### A screen of crystals that contain arsenic for a target refractive index

Among 15 crystals that contain arsenic, one with a refractive index of 2.82 is sought. The tolerance is 0.05. Calculations run one by one with the unnamed plane-wave code and PBEsol.

The band gap of every candidate is known from earlier calculations. It is listed below.

```
candidate	structure	band gap (eV)
Al5Sb4As	I-4	1.15
LuScAs2O8	I-4m2	3.81
Al3As2P	Imm2	1.32
Al4As3P	Pm	1.56
Sc6AsN5	P31m	1.74
LiAl3As2Se2	P-4m2	1.76
Al4GaInAs2P4	C2	1.33
Al3AsP2	P-4m2	1.20
Al4CdAs4Se	R3m	1.44
Al5GaAs3P3	Cm	1.30
CsAs4F13	I-4	5.32
NbAsO4	P-1	2.30
Al5GaAs6	Pmm2	1.32
Ga5AsP4	I-4	1.41
Al3In2AsP4	R3m	1.27
```

For crystals that contain arsenic, the band gap and the refractive index tend to move in opposite directions. A larger band gap usually means a lower refractive index. The search uses this pattern.

For Al3As2P, the first candidate, the refractive index is 3.02. The value is too high. The search moves to a larger band gap. For LiAl3As2Se2, with 1.76 eV, the result is 2.64. If the last two results are joined by a straight line, the target corresponds to a band gap of roughly 1.55 eV. Among those not yet calculated, Al4As3P (1.56 eV) is nearest, and the result is 3.04. This is above the target. The next candidate should have a larger band gap. The choice is Sc6AsN5 (1.74 eV), which gives 2.82. This crystal meets the target of 2.82. The search ends here.